**Tuning the volume per atom of Cd4Te3Se (P3m1) by varying the biaxial strain in the (0001) plane**

At which biaxial strain in the (0001) plane does the volume per atom of Cd4Te3Se (P3m1) reach 33.49 Å³, within 0.08 Å³? Answered by PBEsol calculations in VASP. Only -2, -1, 0, +1 and +2 % are available as settings.

Run 1, at 0 %, gives 32.68 Å³. The result so far is too low, and stretching a crystal usually gives it more volume. +2 % is therefore next and gives 33.45 Å³. That meets the target of 33.49 Å³ within tolerance after two runs. Search complete.